# Tuning the volume per atom of Fe (bcc) through the biaxial strain in the (001) plane

To find the biaxial strain in the (001) plane at which Fe (bcc) attains a volume per atom of 11.344 Å³, within 0.020 Å³, we performed a series of PBE calculations with VASP. Since runs are possible only at -2, -1, 0, +1 and +2 %, the answer is restricted to these values.

The search started from +1 %, which gives a value of 11.457 Å³. It is known that stretching a crystal usually gives it more volume. As the current result was too high, this pointed to 0 % as the next setting, and the run there gave 11.343 Å³.

This value lies within the tolerance, so the search was complete after two runs. Interpolation between the existing runs indicates that exactly 11.344 Å³ corresponds to a setting of about +0.01 %.